We want to find the biaxial strain in the (11-20) plane at which Sn2PbSe2S (P-3m1) has a maximum zone-centre phonon frequency without LO shift of 203.0 cm⁻¹, give or take 1.0 cm⁻¹. To get there, we run PBEsol in VASP 6.6.1. Keep in mind that the choices are -3.6, -2.4, -1.2 and 0 %. We can't do a run at any other setting.

Our first run is at 0 %, and it comes out at 197.0 cm⁻¹.

Too low on the first try, and that was at the end of the range, so there is nothing further in that direction. We go to -2.4 %, which comes out at 211.1 cm⁻¹.

If you draw a straight line through the last two points, it reaches the target near -1.0 %. So we go to -1.2 %, the closest available, and get 202.5 cm⁻¹.

This result meets the target within the tolerance, and with three runs made, we're finished.

All the runs we just went through are collected below, in the order they were made.

| strain (%) | max. phonon at Γ, no LO shift (cm⁻¹) |
|---|---|
| 0 | 197.0 |
| -2.4 | 211.1 |
| -1.2 | 202.5 |